Runs with HSE06@PBE in GPAW are used to pin down the pressure at which the band gap of NaLiSn4Cl10 (I422) equals 3.53 eV, to within 0.01 eV. The geometries used here come from an earlier relaxation with r2SCAN. Worth bearing in mind that runs are limited to 0, 2, 4 and 6 GPa.

Starting at 0 GPa, the result is 3.63 eV. As the opening run used the end-most setting and the result was too high, the search can only go one way from here. 2 GPa gave 3.57 eV.

By a linear estimate the target sits at about 3.3 GPa, so the next run is at the nearest available setting, 4 GPa. Result: 3.53 eV. That is near enough to 3.53 eV. Search finished after three runs.